### Selecting among crystals of space group P6_3/mmc by mean nearest-neighbour distance

The aim is to find which of 13 crystals of space group P6_3/mmc has a mean nearest-neighbour distance of 2.96 Å, to within 0.03 Å. The mean nearest-neighbour distance is calculated with PET-MAD-S 1.6 in UPET, one candidate at a time. The mean atomic mass of each candidate is already known and is listed below.

\begin{tabular}{lr}
\hline
candidate & mean atomic mass (u) \\
\hline
Hf2Al3C4 & 54.0 \\
SrAgBi & 134.8 \\
Nb4SiC3 & 54.5 \\
CaAgAs & 74.3 \\
Sc2Ga & 53.2 \\
NaAuS & 84.0 \\
NaAuSe & 99.6 \\
Au & 197.0 \\
LiAg3 & 82.6 \\
NaAuTe & 115.9 \\
KHgAs & 104.9 \\
Mg3Hg & 68.4 \\
V2GaC & 45.9 \\
\hline
\end{tabular}

Previous work on crystals of space group P6_3/mmc shows that a higher mean atomic mass usually goes with a larger mean nearest-neighbour distance. Within crystals of space group P6_3/mmc, this serves as a guide when choosing which candidate to calculate.

1. Beginning with LiAg3, the result is 2.84 Å.
2. This is too low, so the next candidate has a higher mean atomic mass: NaAuSe, with 99.6 u. It gives 2.79 Å.
3. This goes against the rule of thumb: NaAuSe lies further from the target, showing that mean atomic mass is not the whole story. The search goes on. Since the result falls short of the target, NaAuTe is chosen next for its higher mean atomic mass of 115.9 u. Its value is 2.94 Å.

This is the crystal sought, as its value is close enough to 2.96 Å.